Solving for the share of Sb replaced by P at which Al2SbAs (R3m) reaches a target Young's modulus

At which share of Sb replaced by P does the Young's modulus of Al2SbAs (R3m) come to 84 GPa, within 1 GPa? We answer this with PBEsol calculations in VASP. The available settings are 0, 33.3, 66.7 and 100 %. No others can be used.

A run at 66.7 % comes first. It returns 100 GPa. Too high. A single run cannot show the direction. The next run is at 0 %. It yields 84 GPa. That lies within the tolerance. The search took two runs.